This search looked for the biaxial strain in the (100) plane that brought the volume per atom of GaNi5P (P4/mmm) to 10.94 Å³, within 0.02 Å³, using LDA calculations in CP2K 2026.2. Only -1.6, -0.8, 0, +0.8 and +1.6 % were available as settings for the runs.

A first run was made at 0 %, giving 10.86 Å³. The value so far was too low. Since stretching a crystal usually gives it more volume, the next run used +1.6 %, which gave 11.02 Å³.

A linear estimate from the last two runs put the target at about +0.80 %, so the next run was at +0.8 %, the closest setting available. It gave 10.94 Å³. Since this lay within the tolerance, the search was complete.

The table below gives the full list of runs described above, ordered as they were made.

| strain (%) | volume per atom (Å³) |
|---|---|
| 0 | 10.86 |
| 1.6 | 11.02 |
| 0.8 | 10.94 |